Target: a density of 6.24 g/cm³ for SnSe2 (CdI2 type), within 0.01 g/cm³. The setting varied is strain along [1-100] under uniaxial stress, and each run uses revPBE+D3(BJ) in CP2K. Runs can be performed only at -3, -1.5, 0, +1.5 and +3 %.

A first run at 0 % yields 6.17 g/cm³. Current value: too low. As stretching a crystal usually lowers its density, the search turns to -1.5 %, which returns 6.21 g/cm³. A linear estimate from the last two runs puts the target near -2.6 %. The closest setting available, -3 %, gives 6.24 g/cm³. This is within the tolerance, so the search ends.

The complete set of runs, listed in the order performed, is as follows.

```
strain (%)  density (g/cm³)
0                      6.17
-1.5                   6.21
-3                     6.24
```